**Search over pressure for a wanted volume per atom of Sc2Sn2O7 (Fd-3m)**

The aim was to find the pressure at which the volume per atom of Sc2Sn2O7 (Fd-3m) reached 11.73 Å³, within 0.04 Å³. Calculations with PET-OMat-S in UPET 0.3.1 were used to answer this. The set of settings at which runs could be made was restricted to 0, 3, 6 and 12 GPa.

A first calculation was made at 0 GPa. The result was 12.13 Å³.

At this point the result was too high. It is known that pressure lowers the volume per atom. The search therefore moved to 3 GPa, which gave 11.92 Å³.

Following a straight line through the last two points, the target was expected at about 5.7 GPa. The next run, at 6 GPa, gave 11.73 Å³.

With the result within the tolerance around the target of 11.73 Å³, the search was complete after three runs.